Finding the strain along [11-20] under uniaxial stress that gives LaScB2O6 (R-3) the transverse strain I want

Which strain along [11-20] under uniaxial stress brings the transverse strain of LaScB2O6 (R-3) to -0.617 %, within 0.060 %, can be answered with vdW-DF-C09 calculations in SIESTA, and that is what was done here. Only -1.5, -0.75, +0.75 and +1.5 % are available as settings for the runs.

The first run, at -1.5 %, gives 0.634 %.

Because a crystal that is stretched in one direction usually shrinks across it, a result that is too high points toward +0.75 %. Running that setting gives -0.330 %.

A straight line through the last two runs reaches the target at about +1.42 %. The nearest available setting is +1.5 %, which gives -0.632 %.

The result is within the tolerance, which ends the search after three runs.